### Which biaxial strain in the (10-10) plane yields the wanted volume per atom for GaInSb2 (P3m1)

At what biaxial strain in the (10-10) plane does GaInSb2 (P3m1) have a volume per atom of 30.9 Å³, within 0.1 Å³? PET-MAD-S 1.6 runs in UPET 0.3.1 are used to find out. Runs are possible only at -3, -2, -1 and 0 %.

A first calculation at 0 % returns 32.0 Å³.
Because stretching a crystal usually gives it more volume, a value that is too high calls for a move toward -2 %. There the result is 31.2 Å³.
The last two results, joined by a straight line, point to about -2.8 %. At -3 %, the closest setting, the value is 30.7 Å³.
The search ends without a match. Between the neighbouring settings -3 % and -2 % the target of 30.9 Å³ is crossed, yet both results miss the tolerance. -3 % comes closest, at 30.7 Å³. Linear interpolation puts the target near -2.6 %.